**Finding the biaxial strain in the (0001) plane at which ScGe2SbSe5 (P3m1) reaches a target band gap**

The aim is the biaxial strain in the (0001) plane that brings the band gap of ScGe2SbSe5 (P3m1) to 0.595 eV, within 0.020 eV. Calculations with rev-vdW-DF2 in VASP 6.6.1 answer this. Runs exist for -2.25, -1.5, -0.75 and 0 % and for no other setting.

A first run at -1.5 % gives 0.410 eV. The value is too low. Since a single run gives no direction, a second run follows at -0.75 %, giving 0.511 eV. From a straight line through the last two results, the target lies at about -0.13 %. We run at 0 %, the nearest setting available, and obtain 0.596 eV. The target of 0.595 eV is thus met within tolerance, after three runs.